Calculations with r2SCAN in GPAW are used to locate the pressure at which the lattice parameter c of NbAu2 (P6/mmm) reaches 2.7401 Å to within 0.0030 Å. Runs are limited to 0, 4, 8 and 12 GPa, and no intermediate settings are available.

At 0 GPa, the starting point, the result is 2.7499 Å. Physically, pressure usually shortens the lattice parameters. As the value so far is too high, the next run was made with 8 GPa, which yields 2.7182 Å.

The last two results define a straight line that meets the target at about 2.5 GPa. At 4 GPa, the nearest setting available, the value is 2.7332 Å. The settings 0 GPa and 4 GPa are neighbours, and their results bracket the target of 2.7401 Å. Neither result is within the tolerance, so no setting satisfies the search. The best available is 4 GPa, which gives 2.7332 Å, while a linear estimate places the target at about 2.3 GPa.